The question is which of 10 crystals of space group P2_1 that contain oxygen has a static permittivity of 6.08, within 0.70. Candidates were calculated one after another with PBEsol using VASP. The following table gives the band gap of the candidates, taken from earlier calculations.

| candidate | band gap (eV) |
|---|---|
| NbInS2O2 | 1.51 |
| HfNbNO3 | 2.55 |
| AlNO4 | 5.46 |
| YTaO4 | 3.06 |
| YNbO4 | 2.57 |
| SiCO4 | 6.27 |
| ScTaO4 | 3.12 |
| ZrNbNO3 | 2.50 |
| CsPH2O4 | 5.31 |
| TiNbNO3 | 2.04 |

Among crystals of space group P2_1 that contain oxygen, a larger band gap has been found in earlier results to go mostly with a lower static permittivity, and the choice of candidates was guided accordingly.

First, TiNbNO3 was calculated, yielding a static permittivity of 28.78. Too high a result led to the choice of a crystal with a larger band gap, namely SiCO4 (6.27 eV), which yielded 5.95. The search was accordingly concluded, this crystal being the one that was looked for.